At which biaxial strain in the (001) plane does the minimum direct gap of SiGeSn2O8 (Cmmm) reach 0.455 eV, within 0.020 eV? I answer this with PBEsol calculations in GPAW with local orbitals. Before these calculations, I relaxed the crystal structures with PBE. The workflow only runs at a fixed set of settings, so I can choose among 0, +1.5, +3 and +4.5 % and no other values.

Starting at 0 %, I get 0.800 eV. Because the first run, at the end of the range, gave a value that was too high, I could only move in one direction. I chose +1.5 % and obtained 0.647 eV. Drawing a straight line through the last two points, I expect the target at about +3.4 %. The run at +3 %, the nearest setting, gives 0.529 eV. A straight line through the last two runs reaches the target at about +3.9 %. The nearest available setting is +4.5 %, which gives 0.451 eV. This result is close enough to the target of 0.455 eV, and I end the search after four runs.